# Dependence of the strain normal to the plane of Zn4SeS3 (P3m1) on biaxial strain in the (0001) plane

Calculations with PET-OMat-S in UPET are used to locate the biaxial strain in the (0001) plane at which the strain normal to the plane of Zn4SeS3 (P3m1) equals -1.158 % to within 0.100 %. Runs are available only at -2, -1, +1 and +2 %.

Run 1 at +1 %: -0.555 %.

Because a crystal that is stretched in a plane usually gets thinner across it, a value that is too high calls for a move toward +2 %. That run gives -1.112 %. The value falls inside the tolerance, and the search ends here.